# Tuning the density of AlHgO2 (R-3m) by pressure

The question is at which pressure the density of AlHgO2 (R-3m) reaches 9.45 g/cm³, within 0.03 g/cm³. Calculations with PBEsol in Quantum ESPRESSO answer it. Runs are available only at 0, 2, 4 and 8 GPa.

Run one is at 0 GPa and gives 9.32 g/cm³. The last result was too low. The next setting was chosen on the side indicated by a known effect. That effect is that pressure raises the density. With 4 GPa, the value is 9.58 g/cm³. A straight line through the last two results meets the target near 2.0 GPa. The run at 2 GPa gives 9.45 g/cm³. This value lies close enough to the target of 9.45 g/cm³. The search is complete.